At which strain along [11-20] under uniaxial stress does the band gap of GaInSe2 (P3m1) come to 0.724 eV, within 0.020 eV? I settle this with r2SCAN+rVV10 calculations in VASP. Before these calculations, I had relaxed the crystal structures with rev-vdW-DF2. The protocol allows runs at -3, -1.5, 0, +1.5 and +3 % and at no other settings.

I begin with a run at -3 % and obtain 0.925 eV. I began at the extreme setting of the range. That result was above the target, which leaves only the settings on one side. With 0 % I get 0.722 eV. This is within the tolerance, so I stop here. Interpolating the results, exactly 0.724 eV corresponds to about -0.03 %.